# A crystal with a target band gap among crystals that contain mercury

The question is which of 10 crystals that contain mercury has a band gap of 1.26 eV, within 0.07 eV. I calculated the band gap one candidate at a time with GLLB-SC in GPAW. For the structures I used HSE06 relaxations done in advance, with a different method from the one used here. Here are the candidates with their known mean atomic mass:

| candidate | mean atomic mass (u) |
|---|---|
| Mg3HgTe4 (P-43m) | 98 |
| Cd2HgC3N6 (C2/m) | 45 |
| HgCN2 (R-3m) | 60 |
| CdHg2C3N6 (C2/m) | 53 |
| HgTe (P3_221) | 164 |
| HgPb2SeS2 (P-3m1) | 126 |
| MgCd2HgSe4 (I-42m) | 96 |
| HgSe (P3_221) | 140 |
| ZnHgPbSe3 (P3m1) | 118 |
| HgPbSe2 (P-4m2) | 141 |

Earlier results for crystals that contain mercury suggest that the band gap is mostly smaller when the mean atomic mass is higher. That guided my choice. The first candidate is HgPb2SeS2, and its band gap comes out as 0.70 eV. To bring the value up, MgCd2HgSe4 is chosen for its lower mean atomic mass (96 u). Result: 1.64 eV. With the value too high, the next candidate is ZnHgPbSe3, with a higher mean atomic mass (118 u). It yields 1.30 eV. That matches 1.26 eV, so this is the crystal I was after, found in three runs.